The following question is considered: which of 16 crystals that contain silicon has a minimum direct gap of 1.405 eV, within 0.200 eV? The minimum direct gap is obtained with LAK in VASP 6.6.1, one candidate after another. Prior to these calculations, the structures had been relaxed with PBEsol. The following table gives the mean atomic mass of the candidates, which is available before any calculation is made.

| candidate | mean atomic mass (u) |
|---|---|
| MgSiAs2 (I-42d) | 51 |
| ZnSiN2 (R3m) | 30 |
| TiSiO4 (Imm2) | 23 |
| ZrSi3O8 (Cmmm) | 25 |
| SiGeO4 (P-42_1m) | 27 |
| Si3Ge (R3m) | 39 |
| Si2GeSnO8 (Cmmm) | 31 |
| Ru4Si3Ge (R3) | 70 |
| TiSiO4 (P2) | 23 |
| Mg2SiO4 (spinel) | 20 |
| Si3Ge2 (C2/m) | 46 |
| Hf2SiGeO8 (Cmm2) | 49 |
| Si5Ge5SnC (Cm) | 53 |
| SiGeO4 (P2) | 27 |
| SiSn (Imm2) | 73 |
| HfSi5Ge5C (Cm) | 58 |

The choice is guided by a trend seen in earlier results for crystals that contain silicon: among them, a higher mean atomic mass mostly goes with a smaller minimum direct gap. For the first candidate, Si3Ge, the calculation gives 1.854 eV. A crystal with a higher mean atomic mass is needed because the last value is too high. The choice falls on Si3Ge2 (mean atomic mass 46 u), which gives 1.385 eV. Since this value lies within the tolerance, the crystal is identified as the one that was sought, two runs having been made in all.